Goal: a band gap of 4.248 eV (within 0.020 eV) for MgSiN2 (Pna2_1), reached by changing the biaxial strain in the (010) plane. Calculations were done with PBE+D3 in SIESTA 5.4.2. All calculations started from structures that had been relaxed with PBEsol. Runs were only possible at -1, 0, +1 and +2 %.

A first run was made at 0 % and gave 4.210 eV. The value fell short of the target. To find the direction, we added a run at +1 % and obtained 4.103 eV. The value moved away from the target, and the next run was placed on the other side, at -1 %. It gave 4.307 eV. Neither -1 % nor 0 % gave a result within the tolerance, although 4.248 eV lay between their results and no setting exists between them. The nearer one was 0 %, at 4.210 eV. Interpolating linearly gave roughly -0.4 % for the target.